A search is made among 12 crystals that contain sulfur for a band gap of 2.8 eV, within 0.1 eV. One candidate at a time is calculated, with PBE in GPAW 26.7.0. A separate PBEsol relaxation preceded these calculations.

Each candidate's mean atomic mass is known from the start. The values are as follows.

| candidate | structure | mean atomic mass (u) |
|---|---|---|
| Fe2SO | R-3m | 39.9 |
| SO2 | P4_32_12 | 21.4 |
| BeCd3Se2S2 | Cmm2 | 71.0 |
| CeWPb2S6 | P4/mmm | 93.1 |
| Mg3TeSeS | P3m1 | 51.9 |
| Hf4BS2N | P-3m1 | 100.4 |
| Sn4Te3SeS4 | R3m | 88.7 |
| TaCu3S4 | P-43m | 62.5 |
| MgZnPbS3 | P3m1 | 65.5 |
| KMnAuS2 | I-4m2 | 71.0 |
| ZrTiS4 | P2_1/m | 44.6 |
| InAgSO | P3m1 | 67.7 |

Previous results for crystals that contain sulfur indicate that a higher mean atomic mass mostly comes with a smaller band gap. Candidates were chosen with this in mind. The search starts with Mg3TeSeS, for which a band gap of 1.5 eV is obtained. To bring the result up, SO2 is calculated next, with a lower mean atomic mass of 21.4 u. It gives 2.7 eV. With 2.7 eV, SO2 meets the target. This took two runs.